Tuning the mean nearest-neighbour distance of InP (wurtzite) by strain along [11-20] under uniaxial stress

This study addressed the strain along [11-20] under uniaxial stress required for a mean nearest-neighbour distance of 2.5513 Å in InP (wurtzite), within 0.0010 Å. The mean nearest-neighbour distance was calculated with HSE06 using the unnamed code. Only the settings -2.4, -1.6, -0.8 and 0 % were available for the calculations.

The first run, at 0 %, gave 2.5533 Å. Because stretching a crystal usually moves its atoms apart and the last result was too high, the search proceeded to -1.6 %. This run gave 2.5427 Å. Because the target lay between the results at -1.6 % and 0 %, the search continued at -0.8 %, which gave 2.5478 Å. No available setting met the target. The target of 2.5513 Å lay between the results for -0.8 % and 0 %, which are neighbouring settings, but neither result fell within the tolerance. The closest was 0 %, with 2.5533 Å. Linear interpolation between the two results placed the target at about -0.29 %.